This entry seeks, among 11 crystals that contain nitrogen, one with a minimum direct gap of 5.85 eV, within 0.20 eV. The minimum direct gap is calculated for one candidate at a time with G0W0@PBE in ABINIT 10.8.3. The crystal structures had been relaxed with LDA before these calculations. Each candidate's mean atomic mass, known beforehand, is given in the following table.

| candidate | structure | mean atomic mass (u) |
|---|---|---|
| MgBe2N2 | P-3m1 | 14.07 |
| ScAlN2 | P-6m2 | 24.99 |
| YInN2 | P3m1 | 57.94 |
| LiZnN | half-Heusler | 28.78 |
| ScInN2 | P4/mmm | 46.95 |
| Sc2InN3 | P-3m1 | 41.13 |
| ScInN2 | P3m1 | 46.95 |
| InAlN2 | P3m1 | 42.45 |
| Ga2InN3 | P3m1 | 49.38 |
| ScGa2N3 | P3m1 | 37.74 |
| KLi2BN2 | I4/mmm | 15.30 |

Among crystals that contain nitrogen, a higher mean atomic mass has mostly gone with a smaller minimum direct gap in earlier results, and the search uses this to choose. YInN2 comes first. Its minimum direct gap is 1.20 eV. With the result too low, ScAlN2 is chosen for its lower mean atomic mass of 24.99 u. It returns 2.73 eV. The value is below the target. A candidate with a lower mean atomic mass, MgBe2N2 at 14.07 u, gives 7.05 eV. On a straight line through the previous two results, the target falls at a mean atomic mass of about 17.10 u. Next is KLi2BN2 (15.30 u), giving 5.85 eV. Here the crystal that was looked for is found, and no further candidates are needed.